Which of 11 crystals of space group Amm2 has a formation energy of −2.537 eV/atom, within 0.100 eV/atom? The formation energy is calculated with PBEsol in VASP 6.6.1, one candidate at a time.

Earlier calculations have given the mean nearest-neighbour distance for every candidate. These values are collected below.

<table>
<tr><th>candidate</th><th>mean nearest-neighbour distance (Å)</th></tr>
<tr><td>Na2TaNbO6</td><td>1.956</td></tr>
<tr><td>Hf3Ti3Al2Au</td><td>2.751</td></tr>
<tr><td>Ca3LaTaAl3O12</td><td>2.002</td></tr>
<tr><td>Sc2Al3InN6</td><td>2.048</td></tr>
<tr><td>ZnCu5BiAsP2</td><td>2.385</td></tr>
<tr><td>Zr2TlSbO6</td><td>2.092</td></tr>
<tr><td>InFeH2O4</td><td>1.597</td></tr>
<tr><td>Ba3CdO4</td><td>2.451</td></tr>
<tr><td>NaLi2S3</td><td>2.394</td></tr>
<tr><td>TaNbRuN3</td><td>2.149</td></tr>
<tr><td>Co5RuW2</td><td>2.491</td></tr>
</table>

The choice is guided by earlier results for crystals of space group Amm2, in which the formation energy is mostly higher where the mean nearest-neighbour distance is larger.

For NaLi2S3, the first candidate, a formation energy of −0.877 eV/atom is calculated.

As the value lies above the target, Na2TaNbO6 is selected, having a smaller mean nearest-neighbour distance of 1.956 Å. It gives −2.478 eV/atom.

This is the crystal that was sought, and the search ends after two runs.